Calculations with PET-OMat-S in UPET 0.3.1 were run to find the biaxial strain in the (001) plane that brings the volume per atom of FeCoB2 (Pmn2_1) to 7.858 Å³, within 0.010 Å³. Only the following settings are available for the runs: 0, +1, +2 and +3 %.

Starting at +1 %, the calculation yields 7.958 Å³. It is known that stretching a crystal usually gives it more volume. As the current value is too high, the next setting is 0 %, and it gives 7.862 Å³. This lies within the tolerance, and the search ends here.